### Which of the aluminium-doped crystals meets the substitution energy requirement

Out of 12 aluminium-doped crystals, one with a substitution energy of −0.5 eV is wanted, within 0.1 eV. The substitution energy of each candidate is calculated separately, with PET-OMat-S in UPET.

From earlier calculations, the change in volume per atom is already known for each candidate. The values are as follows.

```
candidate,crystal structure,defect,change in volume (%)
Zn3Si2GeN6,P31m,"Al-doped, cell of 36 atoms",0.3
SiGe3O8,P2/m,"Al-doped, cell of 48 atoms",1.0
NiPtSi2,Pmn2_1,"Al-doped, cell of 32 atoms",1.7
SiGeN2O,Cm,"Al-doped, cell of 30 atoms",1.9
MgZnO2,P3m1,"Al-doped, cell of 32 atoms",-0.2
Ge2SiN4,P2_1/m,"Al-doped, cell of 28 atoms",0.2
ZnGa2S4,I-4,"Al-doped, cell of 35 atoms",-0.6
MgZn2Te3,Imm2,"Al-doped, cell of 30 atoms",0.6
CdPd5Se,P4/mmm,"Al-doped, cell of 28 atoms",-1.2
SiSnC2,R3m,"Al-doped, cell of 28 atoms",-2.1
ScZnInO4,R3m,"Al-doped, cell of 28 atoms",-3.1
GeSn,zinc blende,"Al-doped, cell of 32 atoms",-1.5
```

Earlier results for aluminium-doped crystals show that those with a larger change in volume per atom mostly have a higher substitution energy. This guides the choice of candidates. The search begins with Al-doped MgZn2Te3. Its substitution energy is 0.6 eV. The result is above the target. We therefore move to a crystal with a smaller change in volume per atom, namely Al-doped ZnGa2S4 (−0.6 %), which gives −0.5 eV. This is the crystal the search was looking for.